# Screening crystals that contain cadmium for a target transverse speed of sound

We searched among 15 crystals that contain cadmium for one with a transverse speed of sound of 1.45 km/s, within 0.05 km/s, calculating the transverse speed of sound with PBE+D3(BJ) in CP2K 2026.2 for one candidate at a time.

For each candidate, the volume per atom obtained in earlier calculations is given in the table below.

| candidate | structure | volume per atom (Å³) |
|---|---|---|
| CdS | NiAs type | 20.6 |
| CdSnAs2 | I-42d | 28.6 |
| Cd2TeSe | P-4m2 | 32.0 |
| Cd2AsCl | P3m1 | 29.3 |
| CdSnAs2 | P-4m2 | 28.6 |
| ZnCd2SeS2 | P3m1 | 24.5 |
| BaCdO2 | P4/mmm | 18.1 |
| CdSe | zinc blende | 29.0 |
| CdHgTeS | P-4m2 | 30.3 |
| Cd4Te3Se | P-43m | 33.5 |
| CdSe | NiAs type | 23.1 |
| Cd2AsCl | R3m | 29.5 |
| Cd4TeSeS2 | Pm | 28.3 |
| Cd6SeS5 | P-4m2 | 25.9 |
| CdO | rock salt | 13.4 |

The choice of candidates was guided by earlier results for crystals that contain cadmium, in which a larger volume per atom mostly goes together with a lower transverse speed of sound.

1. The first candidate, BaCdO2, gives a transverse speed of sound of 2.52 km/s.
2. As the value lies above the target, the search continued with Cd2TeSe, which has a larger volume per atom of 32.0 Å³ and gives 1.51 km/s.
3. A straight line through the last two results puts the target at a volume per atom of about 32.8 Å³. Of the candidates left, Cd4Te3Se comes nearest, with 33.5 Å³. It gives 1.46 km/s.

This crystal is therefore the one sought, and the search ended after three runs.